We have 14 crystals of space group P-42m and want one with a bulk modulus of 42.8 GPa, give or take 2.0 GPa. The bulk modulus is obtained from PBE calculations in GPAW 26.7.0, for one candidate after another.

The following table collects the volume per atom of the candidates, as found in earlier calculations.

```
candidate   volume per atom (Å³)
Si6SnPb                    24.37
Y4P2Se2S                   31.20
In4Sb2AsP                  31.80
ZnCdHg2S4                  24.86
Al4SbAsP2                  23.66
Si6GeSn                    22.57
Zn2CdHgS4                  23.11
AlGaIn2As4                 26.42
Si6SnC                     19.05
In4SbAsP2                  29.37
Si2Ge5C                    19.78
SiGe5C2                    17.22
In4SbAs2P                  30.19
AlGaIn2Sb4                 32.95
```

For crystals of space group P-42m, previous results suggest that the bulk modulus is mostly lower where the volume per atom is larger. The choice is guided by this.

The search begins with Si2Ge5C, which gives 82.0 GPa. That is too high, so next we take a crystal with a larger volume per atom: In4SbAs2P, whose volume per atom is 30.19 Å³. It gives 48.2 GPa. Fitting a straight line to the last two results gives a volume per atom of about 31.85 Å³ for the target. The best match left is In4Sb2AsP, with 31.80 Å³, and it gives 45.0 GPa. From a straight line through the last two results, the target should lie at a volume per atom of about 32.91 Å³. Among the remaining crystals, AlGaIn2Sb4 is closest with 32.95 Å³. Its result is 42.4 GPa. Since the result lies within the tolerance, this is the crystal sought and no further candidates need checking.